**A crystal with a target band gap among crystals that contain selenium**

To find which of 8 crystals that contain selenium reaches a band gap of 0.72 eV (within 0.03 eV), I ran MS-B86bl in VASP on one candidate after another.

Here is the formation energy for each candidate, taken from earlier calculations:

| candidate | formation energy (eV/atom) |
|---|---|
| Sr3SeS2 (P-3m1) | −2.154 |
| AlInSe2 (Pmmn) | −0.516 |
| GaCuSeS (Cc) | −0.440 |
| Cd3Te2Se (Imm2) | −0.486 |
| ZnHgSeS (P3m1) | −0.360 |
| LiInSe2 (I4_1/amd) | −0.750 |
| Sn3Te2Se (I4/mmm) | −0.273 |
| Hg3Te2Se (Imm2) | −0.202 |

I chose the next candidate using a trend from earlier results: for crystals that contain selenium, a higher formation energy mostly means a smaller band gap.

1. I started with AlInSe2, which gives 0.29 eV.
2. To bring the value up, LiInSe2 is chosen for its lower formation energy (−0.750 eV/atom). Result: 0.74 eV.

That matches 0.72 eV, so this is the crystal I was after, found in two runs.